## Matching a required formation energy within crystals that contain tantalum

We calculate the formation energy of 14 crystals that contain tantalum one by one with PBEsol in ABINIT 10.8.3 until one lands within 0.100 eV/atom of -1.084 eV/atom.

Below, the table shows the mean atomic mass already available for all candidates.

```
candidate    structure  mean atomic mass (u)
TaMo         CsCl type                   138
TiTaCu2Ag         I4mm                    93
HfTa3C4         I4/mmm                    96
TaNb3Sb4            C2                   118
TaWMo2         Heusler                   139
YTaO4             P2_1                    56
TaSi3C4           P3m1                    39
Ta2CrN3          P-62m                    76
NaLiTa2O6           R3                    49
ScTaBO           P-6m2                    63
TaNbC2            R-3m                    74
TaV2       cubic Laves                    94
CsNaTa2O6         Amm2                    61
TaNb2      cubic Laves                   122
```

Earlier results for crystals that contain tantalum show that a higher mean atomic mass mostly goes with a higher formation energy. This guides the choice of the next candidate. Starting with TaNb2, we obtain 0.124 eV/atom. To bring the value down, we pick a crystal with a lower mean atomic mass, TiTaCu2Ag at 93 u. It gives 0.080 eV/atom. That is too high, so the next candidate has a lower mean atomic mass: CsNaTa2O6, at 61 u. It gives -2.613 eV/atom. The linear estimate from the last two results points to a mean atomic mass near 79 u. We take Ta2CrN3 (76 u), the nearest of those left, and get -1.146 eV/atom. That value meets the target, which identifies this crystal and ends the search.